Finding a given band gap among crystals that contain gallium

Which of 11 crystals that contain gallium comes to a band gap of 2.72 eV, give or take 0.10 eV? To find out, r2SCAN+D3(BJ)-ATM calculations in the unnamed plane-wave code are run for one candidate at a time.

The following table gives, for each candidate, the volume per atom obtained in earlier calculations.

| candidate | structure | volume per atom (Å³) |
|---|---|---|
| GaInTe2 | P6_3mc | 33.4 |
| Ga4Se3S | Pm | 24.0 |
| AlGaO3 | C2/m | 10.0 |
| AlGa2InSb4 | Amm2 | 30.2 |
| Ga5SbAs4 | Imm2 | 23.6 |
| GaInSbP | R3m | 27.0 |
| Ga3AsP2 | Imm2 | 20.8 |
| AlGaIn4As6 | Cm | 26.1 |
| LiGaSe2 | I-42d | 22.9 |
| AlGa5In2As8 | I-4m2 | 23.9 |
| Ga4In4Bi3SbAs4 | R3m | 29.4 |

Among crystals that contain gallium, a larger volume per atom has generally gone together with a smaller band gap in earlier results, which helps to decide which candidate to try.

The search opens with GaInTe2, for which the result is 0.57 eV. The value is too low, which points to a smaller volume per atom. The next choice, LiGaSe2 at 22.9 Å³, yields 2.76 eV. This meets the target of 2.72 eV within the tolerance, so this crystal is the match, after two runs.